# Which of the crystals that contain hafnium has the wanted formation energy

The question was which of 11 crystals that contain hafnium had a formation energy of -1.11 eV/atom, within 0.10 eV/atom. We calculated the formation energy one candidate at a time, with PBE in SIESTA 5.4.2. The volume per atom of every candidate was already known from earlier calculations. Here they are.

| candidate | structure | volume per atom (Å³) |
|---|---|---|
| ZrHfV2Si4 | Pm | 15.44 |
| HfTi2NbO8 | C2/m | 11.57 |
| HfV4N5 | Immm | 9.56 |
| HfMoN | P3m1 | 13.90 |
| HfTaC2 | P4/nmm | 11.85 |
| HfNiSi4 | R-3m | 15.74 |
| Hf5NbN6 | P-3m1 | 11.65 |
| Hf3Si2GeN8 | Pm | 14.17 |
| ZrHf3O8 | P2/m | 12.85 |
| ZrHf | CsCl type | 22.68 |
| HfTi3N4 | Cmmm | 10.26 |

Earlier results for crystals that contain hafnium showed a pattern. Those with a larger volume per atom mostly had a higher formation energy. This guided the choice. We started with HfNiSi4. It gave -0.33 eV/atom. The result was above the target. We chose ZrHf3O8, whose volume per atom was smaller at 12.85 Å³. It gave -3.51 eV/atom. Fitting a straight line to the last two results gave a volume per atom of about 15.03 Å³. The next run was on ZrHfV2Si4, with 15.44 Å³. The value was -0.61 eV/atom. A linear estimate placed the target at a volume per atom of about 14.99 Å³. Among the remaining crystals, Hf3Si2GeN8 was closest at 14.17 Å³. It came out at -1.17 eV/atom. The target was met by Hf3Si2GeN8, at -1.17 eV/atom. That took four runs in all.